This section follows a search for the biaxial strain in the (0001) plane that brings the density of VSn3SeS7 (P3m1) to 4.544 g/cm³, with a tolerance of 0.010 g/cm³, based on rev-vdW-DF2 runs in VASP. Runs are available at -2, -1, 0, +1 and +2 % and at no other settings, which means the setting in question can only be one of these.

The initial run is made at +2 % and gives 4.349 g/cm³.

It is known that stretching a crystal usually lowers its density. With the current value too low, this pointed the search toward 0 %, and the run there gave 4.438 g/cm³.

A straight line through the last two runs reaches the target at about −2.4 %, so the nearest available setting, −2 %, is taken next and gives 4.542 g/cm³.

The result is within the tolerance of the target, which concludes the search.